**The mean nearest-neighbour distance of crystals of three elements and the search for a wanted value**

Which of 13 crystals of three elements has a mean nearest-neighbour distance of 2.951 Å, within 0.050 Å? To answer this, rev-vdW-DF2 calculations are run in Quantum ESPRESSO on one candidate after another.

The following table gives the mean atomic mass of each candidate, which is known beforehand.

<table>
<tr><th>candidate</th><th>structure</th><th>mean atomic mass (u)</th></tr>
<tr><td>CdGeSe2</td><td>I4/mcm</td><td>86</td></tr>
<tr><td>SnPbI4</td><td>C2/m</td><td>139</td></tr>
<tr><td>Sc2Ge2S5</td><td>P-3m1</td><td>44</td></tr>
<tr><td>ReWSe4</td><td>P-6m2</td><td>114</td></tr>
<tr><td>InBiS2</td><td>P3m1</td><td>97</td></tr>
<tr><td>GeSiO3</td><td>R-3</td><td>30</td></tr>
<tr><td>WSn2S6</td><td>P-3m1</td><td>68</td></tr>
<tr><td>Al2TeSe</td><td>P-3m1</td><td>65</td></tr>
<tr><td>SnPbI6</td><td>R3</td><td>136</td></tr>
<tr><td>CoSbH3</td><td>Cmcm</td><td>37</td></tr>
<tr><td>Zr2SeS3</td><td>P-6m2</td><td>60</td></tr>
<tr><td>Ge2Sb2S5</td><td>P-3m1</td><td>61</td></tr>
<tr><td>MoTeSe</td><td>Cm</td><td>101</td></tr>
</table>

Earlier results for crystals of three elements indicate that a higher mean atomic mass mostly goes together with a larger mean nearest-neighbour distance. The choice of candidates was based on this.

The first candidate is WSn2S6, and its mean nearest-neighbour distance comes out as 2.530 Å.

This is too low, so a crystal with a higher mean atomic mass is tried next: MoTeSe, whose mean atomic mass is 101 u. It gives 2.607 Å.

With the result too low, SnPbI6 is chosen next for its higher mean atomic mass of 136 u. It gives 2.958 Å.

The result agrees with the target of 2.951 Å within the tolerance, and the search among the crystals ends here.